Searching among point defects in crystals that contain tin for a wanted maximum gap near the Fermi level

Among 13 point defects in crystals that contain tin, we look for one with a maximum gap near the Fermi level of 0.31 eV, to within 0.02 eV. Calculations use PBE+D3(BJ) in GPAW 26.7.0, one candidate per run. For each candidate, the change in volume per atom from earlier calculations is listed here.

```
candidate,crystal structure,defect,change in volume (%)
Sn4Se3S5,Cm,"I-doped, cell of 24 atoms",2.79
Sn3SeS5,P3m1,"Te-doped, cell of 36 atoms",1.90
Sn3Se5S,P3m1,"Cl-doped, cell of 36 atoms",0.60
Sn2Se3S,P3m1,"N-doped, cell of 24 atoms",-4.32
HfSnS4,P-3m1,"P-doped, cell of 24 atoms",-1.72
HfSnSeS3,P3m1,"Br-doped, cell of 24 atoms",0.68
ZnSnSe2,R3m,25% Al,-0.49
PtSnS4,P2/m,"Te-doped, cell of 24 atoms",2.72
Zr2Sn2SeS7,P3m1,"Ga-doped, cell of 36 atoms",-2.75
GeSnS4,P3m1,6.25% Cl,1.56
SnS2,CdI2 type,"P-doped, cell of 27 atoms",-2.57
SnSeS,P-3m1,"I-doped, cell of 24 atoms",3.52
SnSe2,CdI2 type,"S-doped, cell of 27 atoms",-0.62
```

Among point defects in crystals that contain tin, a larger change in volume per atom has mostly gone with a larger maximum gap near the Fermi level in earlier results, and this guides which candidate we try. First up is I-doped Sn4Se3S5, which gives 0.70 eV. The value is above the target. A smaller change in volume per atom is therefore sought, and Ga-doped Zr2Sn2SeS7 (−2.75 %) is calculated next, giving 0.38 eV. Drawing a straight line through the two latest results gives a change in volume per atom of about −3.96 %. We take N-doped Sn2Se3S, at −4.32 % the closest of those left, and get 0.31 eV. The value is within the tolerance, so the search ends with this crystal after three runs.